Which of 15 crystals of two elements has a Debye temperature of 535.97 K, within 10.00 K? We calculate the Debye temperature with PET-OMat-S in UPET, one candidate at a time.

We know the volume per atom of each candidate from earlier calculations, and the table shows these values.

```
candidate,structure,volume per atom (Å³)
Zn4Ni,Im-3m,17.016
Ag5Sn,R32,18.762
Pd3Ir,Cu3Au type,14.979
Zn6Mo,Fm-3m,16.423
Co9Ag,Amm2,11.544
Mg3Sn,P6_3/mmc,22.671
PtSn2,fluorite,23.387
GaSb,wurtzite,30.037
SiC3,Imm2,8.159
RhRu3,P-6m2,13.836
Mn8N,Fm-3m,10.631
Ge4C,I-4m2,18.513
NiCu3,Cu3Au type,11.483
Nb2Cu3,P4/nmm,14.477
NiS,P4_2/mmc,15.837
```

Earlier results for crystals of two elements show that those with a larger volume per atom mostly have a lower Debye temperature, and this guides the choice of the next candidate.

1. A first calculation for PtSn2 yields 81.36 K.
2. Too low, so we pick a crystal with a smaller volume per atom, namely Nb2Cu3 at 14.477 Å³. It yields 293.45 K.
3. This is too low, so the next candidate has a smaller volume per atom: SiC3, with 8.159 Å³. It gives 1329.05 K.
4. A linear estimate from the last two results points to a volume per atom near 12.997 Å³. The closest remaining candidate is RhRu3 (13.836 Å³), which yields 490.40 K.
5. The result lies below the target. We therefore turn to Co9Ag, whose volume per atom of 11.544 Å³ is smaller, and obtain 422.82 K.
6. With Co9Ag, the result departs from the target despite the rule of thumb, so the volume per atom alone does not settle it. Since the value is too low, we choose Mn8N, with a smaller volume per atom of 10.631 Å³. The calculation gives 534.79 K.

The crystal thus fulfils the condition, and the search ends after six runs.